Which of 9 point defects in crystals that contain tungsten has a change in volume per atom of -2.0 %, to within 0.2 %? To find out, the change in volume per atom is calculated for one candidate at a time with r2SCAN+D3(BJ) in VASP.

Previous calculations supply the distance to the site's neighbours of all the candidates, gathered in the table below.

<table>
<tr><th>candidate</th><th>crystal structure</th><th>defect</th><th>mean distance to neighbours (Å)</th></tr>
<tr><td>WMoTeS3</td><td>P3m1</td><td>P-doped, cell of 24 atoms</td><td>2.44</td></tr>
<tr><td>NbW2MoS8</td><td>P-6m2</td><td>12.5% Sb</td><td>2.99</td></tr>
<tr><td>W2SeS3</td><td>P3m1</td><td>I-doped, cell of 36 atoms</td><td>2.81</td></tr>
<tr><td>WS2</td><td>P6_3/mmc</td><td>Ir-doped, cell of 24 atoms</td><td>2.44</td></tr>
<tr><td>Nb2W2Se7S</td><td>Pm</td><td>7.14% Sb</td><td>2.90</td></tr>
<tr><td>WMoTe4</td><td>Pmn2_1</td><td>6.25% As</td><td>2.57</td></tr>
<tr><td>ReW2MoSe8</td><td>Pmm2</td><td>P-doped, cell of 24 atoms</td><td>2.42</td></tr>
<tr><td>W3MoTe6S2</td><td>Pm</td><td>8.33% Cl</td><td>2.71</td></tr>
<tr><td>W5Te4Se2S4</td><td>Cm</td><td>10% Sb</td><td>2.72</td></tr>
</table>

For point defects in crystals that contain tungsten, past results indicate that the distance to the site's neighbours and the change in volume per atom tend to rise together. A larger distance to the site's neighbours therefore points to a larger change in volume per atom, which informs the next choice. The search opens with Ir-doped WS2, and the result is 0.7 %. Too high, so we turn to a smaller distance to the site's neighbours, choosing P-doped ReW2MoSe8 (2.42 Å), which gives -2.1 %. This crystal is the one the search set out to find.